Calculations with SevenNet-l3i5+D3(BJ) in SevenNet 0.13.0 are made, one candidate after another, to find which of 10 crystals that contain indium reaches a maximum zone-centre phonon frequency without LO shift of 721 cm⁻¹ within 20 cm⁻¹. Listed below is the bulk modulus of each candidate, as found in earlier calculations.

| candidate | bulk modulus (GPa) |
|---|---|
| InBPN (R3m) | 149.9 |
| ScGaIn4N6 (P3) | 136.3 |
| GaIn3Se3S (Pm) | 30.2 |
| Al3InO6 (R3) | 209.0 |
| GaIn4Sb5 (I-4) | 41.9 |
| InBN2 (P-4m2) | 205.1 |
| GaInS3 (R32) | 84.8 |
| Sc4InN5 (R-3m) | 198.9 |
| Mg2In2O5 (C2/m) | 120.5 |
| GaIn3Se4 (P3m1) | 27.9 |

The selection is guided by a trend found earlier for crystals that contain indium: those with a higher bulk modulus tend to have a higher maximum zone-centre phonon frequency without LO shift.

GaIn3Se3S is calculated first and gives 281 cm⁻¹.

As the result falls short of the target, the next candidate should have a higher bulk modulus. ScGaIn4N6, with 136.3 GPa, gives 586 cm⁻¹.

A straight line through the preceding two results points to a bulk modulus of about 183.3 GPa. The candidate nearest this value is Sc4InN5 (198.9 GPa), for which 689 cm⁻¹ is obtained.

A higher bulk modulus is called for, as the last value was too low. For Al3InO6, with a bulk modulus of 209.0 GPa, the calculation gives 712 cm⁻¹.

This value agrees with the target of 721 cm⁻¹ within the tolerance, so this crystal is the one sought.